# ZnTe (zinc blende): finding the share of Zn replaced by Mg that gives the wanted density

Which share of Zn replaced by Mg brings the density of ZnTe (zinc blende) to 4.397 g/cm³, give or take 0.090 g/cm³? The calculations below, done with r2SCAN in VASP, settle it. Settings other than 0, 25, 50, 75 and 100 % could not be run, so only those values are covered.

A first run at 75 % yields 4.156 g/cm³. To see which way to go from a value that is too low, a second run at 100 % is needed. It gives 3.742 g/cm³. A straight line through the last two runs reaches the target at about 60 %. The nearest available setting is 50 %, which gives 4.604 g/cm³. No setting hits the target. The target of 4.397 g/cm³ lies between the results for 50 % and 75 %, two neighbouring settings, but neither is within tolerance. The closest is 50 % at 4.604 g/cm³, and a straight line between the two results reaches the target at about 62 %.

For reference, this table lists every run from the steps above, in order.

```json
[
  {"share replaced (%)": 75, "density (g/cm³)": 4.156},
  {"share replaced (%)": 100, "density (g/cm³)": 3.742},
  {"share replaced (%)": 50, "density (g/cm³)": 4.604}
]
```